Below, the biaxial strain in the (001) plane is varied for PbTe (rock salt) until its minimum direct gap lies within 0.004 eV of 1.627 eV. The calculations were done in PySCF with PBE0. The structures used here are not relaxed with the same method. They were relaxed earlier with PBEsol. Keep in mind that runs exist for 0, +0.75, +1.5 and +2.25 % only.

The search begins with a run at 0 %. The result is 1.589 eV.

The first run was made at an extreme setting, and the result was below the target. Only one side of the range is left to try. With +1.5 % the value is 1.653 eV.

A straight line through the two latest points meets the target at roughly +0.89 %, so the next run is at the nearest available setting, +0.75 %. It yields 1.625 eV.

The result lies within the tolerance, and no further runs are needed.